Among 8 sheets that contain bromine, we want one with an electron affinity of 4.964 eV, give or take 0.060 eV. The calculations use r2SCAN+rVV10 in VASP 6.6.1 and treat one candidate per run. Earlier calculations have already provided the band gap of these candidates. They are listed here.

```
candidate          form  band gap (eV)
PbBr2          3 layers            3.0
MoTe4Br        2 layers            1.2
CdBr2      single layer            3.9
CrSBr      single layer            1.0
Bi2BrClO2  single layer            3.0
CrBr3      single layer            2.2
CrCoS2Br2      2 layers            0.5
NiBr2          3 layers            1.6
```

For sheets that contain bromine, earlier results suggest that the electron affinity is mostly smaller when the band gap is larger. The choice of candidates follows this trend.

1. We start with CrBr3, which gives 4.806 eV.
2. Since the value is too low, we pick NiBr2, whose band gap is smaller at 1.6 eV. The calculation gives 4.961 eV.

That settles it after two runs: this crystal is the one we were looking for.